Runs with vdW-DF-C09 in SIESTA search for the biaxial strain in the (001) plane that brings the mean nearest-neighbour distance of HfPtSi (half-Heusler) to 2.616 Å, within 0.001 Å. The available settings are -1.2, 0, +1.2 and +2.4 %, and nothing in between can be run.

The first run, at 0 %, gives 2.624 Å. Because stretching a crystal usually moves its atoms apart, a value that is too high calls for a move toward −1.2 %. There the result is 2.615 Å. Here the search ends, since the result is within the tolerance.